Among 9 arsenic-doped crystals, the one with a substitution energy of 0.61 eV, within 0.05 eV, is sought. The substitution energy is calculated for one candidate at a time, with PBE+D3(BJ) in the unnamed code.

The change in volume per atom of each candidate is known from earlier calculations. The values are listed below.

```
candidate	crystal structure	defect	change in volume (%)
PtSnSe3S	P3m1	As-doped, cell of 24 atoms	-1.817
Ti3Te2Se4	P-3m1	As-doped, cell of 36 atoms	-1.142
PtTe2	CdI2 type	As-doped, cell of 27 atoms	-1.436
Ga3InSe3S	P3m1	As-doped, cell of 32 atoms	-0.727
GaS	R-3m	As-doped, +2.4% biaxial strain in the (0001) plane, cell of 64 atoms	-0.690
TaSeS	P3m1	As-doped, cell of 36 atoms	-1.371
In4Se3S	P3m1	As-doped, cell of 32 atoms	-0.709
Hf2Te2SeS	Cm	As-doped, cell of 24 atoms	-0.260
InSe	R3m	As-doped, cell of 28 atoms	-0.519
```

Earlier results are available for arsenic-doped crystals. They show that those with a larger change in volume per atom mostly have a higher substitution energy, and the candidates are chosen accordingly.

A first calculation is made for As-doped Ga3InSe3S. It gives 1.48 eV.

This is too high. So a crystal with a smaller change in volume per atom is taken next: As-doped PtTe2, with −1.436 %. It gives 0.24 eV.

A straight line through the last two results puts the target at a change in volume per atom of about −1.224 %. Of the crystals left, As-doped Ti3Te2Se4 comes nearest, with −1.142 %. It gives 0.64 eV.

The crystal sought has therefore been found.